### Finding the share of B replaced by Ga that gives BN (zinc blende) a chosen Debye temperature

The task: find the share of B replaced by Ga at which BN (zinc blende) has a Debye temperature of 1171.66 K, within 60.00 K. We calculate with PET-OMAD-S in UPET. The answer has to come from a fixed set of settings, because runs are possible only at 0, 25, 50, 75 and 100 %.

We start with 75 % and obtain 717.03 K. Too low. With only one run we lack a direction, so we calculate at 100 % and find 595.58 K. The value drifts the wrong way, so we switch to the other side with 50 % and obtain 910.22 K.

The last two runs, joined by a straight line, put the target at about 8 %. We take 0 % as the nearest setting and find 1773.92 K. A straight line through the last two runs reaches the target at about 35 %. The nearest available setting is 25 %, which gives 1201.45 K. That value lies close enough to the target, 1171.66 K, and we stop after five runs.